Among 9 crystals that contain yttrium, we look for one whose mean nearest-neighbour distance comes to 2.921 Å, allowing 0.030 Å either way. We calculate the mean nearest-neighbour distance with LDA in the unnamed plane-wave code, one crystal at a time.

The following table gives the mean atomic mass of each candidate. These values are known before the search begins.

| candidate | structure | mean atomic mass (u) |
|---|---|---|
| Y2Pt2O7 | Fd-3m | 61.82 |
| YRh | CsCl type | 95.91 |
| YNbCd2O6 | Fm-3m | 50.26 |
| YNbPb2O6 | Fm-3m | 69.22 |
| YSc2In2N5 | Imm2 | 47.85 |
| La3YO6 | Cm | 60.16 |
| YScAl2O6 | R3 | 28.38 |
| YGa3N4 | Pm-3m | 44.26 |
| LaY4P5 | R-3m | 64.94 |

When we choose among the candidates, a pattern from earlier results helps. In crystals that contain yttrium, those with a higher mean atomic mass mostly also have a larger mean nearest-neighbour distance.

First we take YSc2In2N5, for which the mean nearest-neighbour distance is 2.254 Å. Too low. So the next pick has a higher mean atomic mass. YRh, with 95.91 u, gives 2.901 Å. We can stop here: this crystal meets the target of 2.921 Å.